## NbVC (P3m1): density as controlled by share of Nb replaced by W

The question addressed here is what share of Nb replaced by W gives NbVC (P3m1) a density of 6.77 g/cm³, to within 0.20 g/cm³. Each step is a calculation with PET-OMat-S, carried out in UPET. The available settings are limited to 0, 33.3, 66.7 and 100 %.

Run 1 is at 33.3 % and gives 8.37 g/cm³.
This is too high, and a single run does not show which direction to take, so a second run is made at 66.7 %. It gives 9.94 g/cm³.
The result moved further from the target. A run on the opposite side, at 0 %, gives 6.83 g/cm³.
As this is close enough to the target of 6.77 g/cm³, no further runs were needed.